# Adjusting the band gap of Ga7Sb3P4 (Cm) by varying the biaxial strain in the (001) plane

We wish to determine the biaxial strain in the (001) plane that brings the band gap of Ga7Sb3P4 (Cm) to 0.960 eV, to within 0.007 eV. The calculations are made in GPAW with TASK. The geometry of each crystal was fixed in advance by a relaxation with PBE. In the present case, a calculation can be run at -1.5, -0.75, 0, +0.75 and +1.5 % only.

A first calculation is made at 0 %. The result is 1.034 eV. Because the value is too high and one run gives no sense of direction, we make a second run, at +0.75 %. This gives 0.999 eV. The last two runs define a straight line, which crosses the target at approximately +1.59 %. At the nearest available setting, +1.5 %, we obtain 0.963 eV. The value agrees with the target of 0.960 eV within the tolerance, which concludes the search after three runs.